### The elastic constant C13 of crystals that contain indium and the choice of a suitable crystal

From 14 crystals that contain indium, a crystal is to be identified whose elastic constant C13 is 110.6 GPa, within 3.0 GPa. The elastic constant C13 is obtained one candidate at a time from r2SCAN calculations in the unnamed code. Earlier calculations provide the formation energy for every candidate, as shown below.

| candidate | structure | formation energy (eV/atom) |
|---|---|---|
| Ga2InAs2P | P3m1 | -0.4062 |
| AlGaInAs3 | P6_3mc | -0.4543 |
| GaIn5As6 | P31m | -0.3891 |
| In2SbP | P-4m2 | -0.2569 |
| InAuTe2 | I-42d | -0.2953 |
| NaIn2 | P6_3/mmc | -0.2307 |
| AlGaInP3 | P3m1 | -0.5180 |
| Sc2InN3 | P-3m1 | -1.4129 |
| AlIn3Sb3N | P3m1 | 0.0607 |
| CaInAsSe | R3m | -1.0920 |
| InPd3 | I4/mmm | -0.5028 |
| YIn2N3 | P-3m1 | -0.6118 |
| InAgS2 | R-3m | -0.5512 |
| AlInCu2O4 | P-3m1 | -1.6991 |

Among crystals that contain indium, the elastic constant C13 has in earlier results mostly fallen as the formation energy rises, and the search is guided accordingly.

For YIn2N3, the first candidate, the calculation gives 92.4 GPa. To raise the result, the search moves to a lower formation energy: CaInAsSe, with -1.0920 eV/atom, gives 28.6 GPa. The value for CaInAsSe departs from the target, contrary to expectation from the formation energy. Other factors evidently play a part. The search proceeds. Since the value is too low, a candidate with a lower formation energy is chosen, namely AlInCu2O4 (-1.6991 eV/atom). The calculation gives 109.9 GPa. This crystal is therefore the one sought, and the search ends.